Finding a crystal with a given band gap among crystals of space group C2

Task: find which of 11 crystals of space group C2 had a band gap of 0.436 eV, within 0.100 eV. The band gap was calculated with r2SCAN+SOC in the unnamed plane-wave code, one candidate at a time.

Known beforehand, the mean atomic mass of each candidate is listed below.

| candidate | mean atomic mass (u) |
|---|---|
| ZnCu2SiSe2S2 | 55.3 |
| Ga3In2Sb5 | 104.8 |
| TiSiO4 | 23.3 |
| Li2ZnSiSe2S2 | 41.2 |
| Ga3In2As5 | 81.3 |
| ZnAg2SiSe2S2 | 66.4 |
| ZnHg2Te3 | 141.6 |
| MgZnSi2Sb2As2 | 67.4 |
| Cd2SiGeAs2P2 | 67.2 |
| Cu3Au2Sn | 117.2 |
| ZnAu2SiSe2S2 | 88.7 |

Previous results for crystals of space group C2 had shown that the band gap was mostly smaller where the mean atomic mass was higher. This was used to pick candidates.

A first calculation on MgZnSi2Sb2As2 gave a band gap of 0.642 eV.

The last result was above the target. Next was Ga3In2As5, chosen for its higher mean atomic mass of 81.3 u, and it gave 0.436 eV.

The value fell within the tolerance, so the search ended with this crystal.